To find a band gap of 1.80 eV, within 0.20 eV, among 9 crystals that contain sodium, we calculate the band gap of single candidates in turn, with G0W0@PBE in VASP. We did not relax the structures with the same method: that step had already been done with PBEsol.

Before any calculation, we already know the mean atomic mass of each candidate, as listed below.

\begin{tabular}{lrr}
\hline
candidate & structure & mean atomic mass (u) \\
\hline
Cs2NaInCl6 & Fm-3m & 61.6 \\
KNa2AlF6 & Fm-3m & 22.6 \\
Na4SiGeO6 & Cm & 24.1 \\
NaBiTeSe & R3m & 109.6 \\
NaCu3O2 & R-3m & 40.9 \\
NaHO & Cmcm & 13.3 \\
Na3Cu5O4 & Cm & 37.6 \\
Na2LiN3O6 & Imm2 & 15.9 \\
Na4ICl3 & Pm-3m & 40.7 \\
\hline
\end{tabular}

Earlier results for crystals that contain sodium show that those with a higher mean atomic mass mostly have a smaller band gap. We use this to guide the choice.

We begin with Na4SiGeO6, for which the calculation gives 6.13 eV.

The value lies above the target. Moving to a higher mean atomic mass, we calculate NaCu3O2, whose mean atomic mass is 40.9 u, and get 2.51 eV.

Since we are above the target, we choose a crystal with a higher mean atomic mass. Cs2NaInCl6, at 61.6 u, gives 5.74 eV.

For Cs2NaInCl6, the result went the wrong way despite the rule of thumb. Clearly the mean atomic mass does not decide everything, and the search goes on. Since we are above the target, we choose a crystal with a higher mean atomic mass. NaBiTeSe, at 109.6 u, gives 1.74 eV.

That is close enough to the target of 1.80 eV, so this crystal is our answer.